We search among 11 titanium-doped crystals that contain phosphorus for a crystal with a change in volume per atom of −0.49 %, within 0.06 %. We calculate the change in volume per atom for one candidate at a time with r2SCAN in VASP.

We list the distance to the site's neighbours of all candidates, taken from earlier calculations, in the table below.

```
candidate   crystal structure                      defect  mean distance to neighbours (Å)
TaNb3As2P2                 Cm  Ti-doped, cell of 24 atoms                           2.5599
NbP                    I4_1md  Ti-doped, cell of 36 atoms                           2.5246
NbP2                     C2/m  Ti-doped, cell of 36 atoms                           2.5850
TaNbP2                   Imm2  Ti-doped, cell of 36 atoms                           2.5200
Nb2AsP                     Pc  Ti-doped, cell of 32 atoms                           2.5699
InP               zinc blende  Ti-doped, cell of 32 atoms                           2.4502
Al3As2P                  Imm2  Ti-doped, cell of 30 atoms                           2.4925
AlGa4InP6                P3m1  Ti-doped, cell of 36 atoms                           2.4216
Al5As2P3                  R3m  Ti-doped, cell of 30 atoms                           2.4706
Ga2InP3                  P3m1  Ti-doped, cell of 24 atoms                           2.4375
TaWMoP3                  P3m1  Ti-doped, cell of 24 atoms                           2.5080
```

The choice of candidates follows a trend seen in earlier results for titanium-doped crystals that contain phosphorus. In these, a larger distance to the site's neighbours usually comes with a smaller change in volume per atom. For Ti-doped TaWMoP3, the first candidate, the calculation gives −0.35 %. The result lies above the target, which points to Ti-doped TaNbP2 with its larger distance to the site's neighbours of 2.5200 Å. It yields −0.22 %. Contrary to the rule of thumb, Ti-doped TaNbP2 takes the value further from the target. The distance to the site's neighbours evidently does not decide the outcome alone, and the search goes on. To bring the value down, we move to Ti-doped NbP, which has a larger distance to the site's neighbours (2.5246 Å). Its result is −0.15 %. The rule of thumb fails for Ti-doped NbP, whose result lies further from the target. The distance to the site's neighbours alone thus does not determine the result, and we continue. A larger distance to the site's neighbours should lower the result, so we calculate Ti-doped TaNb3As2P2, with 2.5599 Å, and find −0.19 %. This is too high, so we turn to a crystal with a larger distance to the site's neighbours: Ti-doped NbP2, with a distance to the site's neighbours of 2.5850 Å, gives −0.45 %. The crystal thus meets the target of −0.49 %, and no further candidate is needed.